## Ti3V2N5 (R-3m): setting the change in volume per atom by means of the pressure

To determine the pressure at which Ti3V2N5 (R-3m) attains a change in volume per atom of −5.0 %, within 0.2 %, a series of PET-MAD-S 1.6 calculations was carried out in UPET 0.3.1. Only the settings 5, 10, 15 and 20 GPa can be examined, as the runs are restricted to these values.

The search begins at 20 GPa, where the value is −6.3 %.

With the first run placed at one end of the range of settings and its result too low, the remaining candidates all lay on one side, and the following run, at 10 GPa, gave −3.4 %.

Drawing a straight line through the last two points suggests a setting of about 15.5 GPa. The calculation at 15 GPa, the nearest possible value, gives −4.9 %.

With −4.9 % at 15 GPa, the value agrees with the target of −5.0 %, which completes the search.